Our question: at what biaxial strain in the (001) plane does the volume per atom of CuPd3 (Cmmm) reach 14.58 Å³, within 0.03 Å³? We answer it with PBE calculations in VASP. Runs are possible at -1.6, -0.8, 0, +0.8 and +1.6 %, and at no other setting.

We start at +1.6 %. The result is 14.86 Å³. So far the value is too high. Since stretching a crystal usually gives it more volume, the search moves to 0 %. That run gives 14.58 Å³. That is within the tolerance, so the search ends.